For Ca2ZnN2 (I4/mmm), the aim is a density of 3.60 g/cm³ within 0.01 g/cm³. The strain along [110] under uniaxial stress is varied, and each setting is calculated with PBE in the unnamed plane-wave code. The available settings for this search are -2.4, -1.2, 0, +1.2 and +2.4 %, so the answer has to be taken from these alone.

A first calculation at 0 % gives a value of 3.54 g/cm³. Because stretching a crystal usually lowers its density, a result that is too low tells us which side of the range to try next. We therefore choose -2.4 % and obtain 3.60 g/cm³. Since this matches the target of 3.60 g/cm³ within the tolerance, no further runs are needed.